The task is to find, among 10 crystals that contain oxygen, a crystal whose density is 10.0 g/cm³ to within 0.1 g/cm³. The density is computed with PBEsol in Quantum ESPRESSO, one crystal after another. The mean atomic mass is already known for every candidate and is listed below.

| candidate | structure | mean atomic mass (u) |
|---|---|---|
| HfWO4 | P2_1/c | 71.05 |
| ScAlGeO | R-3m | 40.14 |
| CaMoO4 | I4_1/a | 33.34 |
| YAlO3 | I4/mcm | 32.78 |
| K3IO | Pm-3m | 52.04 |
| ScAlGaInO6 | R3 | 35.25 |
| CuSbSeO | R3m | 70.07 |
| ScFeO3 | P4mm | 29.76 |
| Ba2LaRuO6 | P-1 | 61.06 |
| AlFe3O6 | R3 | 29.05 |

In earlier work on crystals that contain oxygen, crystals with a higher mean atomic mass mostly had a higher density. We rely on this trend, within crystals that contain oxygen, to pick the next candidate.

Our first candidate, CaMoO4, gives 4.3 g/cm³.

As the value falls short of the target, the next candidate is chosen with a higher mean atomic mass. This is CuSbSeO (70.07 u), which yields 6.4 g/cm³.

The result is below target, so HfWO4, with a higher mean atomic mass of 71.05 u, is next. It gives 10.0 g/cm³.

That makes it the crystal we set out to find.